## SrNiO3 (P6_3/mmc): lattice parameter c against share of O replaced by S

At which share of O replaced by S does the lattice parameter c of SrNiO3 (P6_3/mmc) reach 5.7564 Å, within 0.0300 Å? Calculations with PET-MAD-S 1.6 in UPET answer this. The available settings are 0, 33.3, 66.7 and 100 %, and no others.

At 33.3 %, the first run gives 5.0199 Å.

The value is below the target. The direction is not yet known. A second run at 0 % gives 4.7346 Å.

The last step made things worse. So the next setting is 100 %, on the opposite side. There we get 5.7645 Å.

This is within the tolerance. The search ends.